# Finding a crystal with a chosen Young's modulus among crystals of three elements

The Young's modulus of 11 crystals of three elements is to be calculated with r2SCAN in the unnamed code, one candidate at a time, until one meets 86.14 GPa within 20.00 GPa.

The candidates and their mean nearest-neighbour distances, known from earlier calculations, are listed below.

```
candidate	mean nearest-neighbour distance (Å)
LuB2C2 (P4/mbm)	1.7338
VWC2 (Pmm2)	2.1481
BaNbS3 (P6_3/mmc)	2.6858
Al5AsN4 (I-4)	1.9539
Ga2SbAs (P-4m2)	2.5286
ZrTaC2 (P-3m1)	2.2741
VMoN2 (Imm2)	2.1116
Zr2HfN3 (I4/mmm)	2.2489
Sc3InN (Pm-3m)	2.4118
BaAlGe (P-6m2)	2.8815
ScAl3O6 (R3)	1.8826
```

Previous results for crystals of three elements suggest that their Young's modulus mostly falls as the mean nearest-neighbour distance rises, being lower where the mean nearest-neighbour distance is larger. This relation guided which candidates were tried.

The search starts with VMoN2, for which the Young's modulus is 588.54 GPa. To bring the result down, we choose a crystal with a larger mean nearest-neighbour distance, BaAlGe at 2.8815 Å, which gives 89.44 GPa. This is the crystal that was sought, and the search ends here.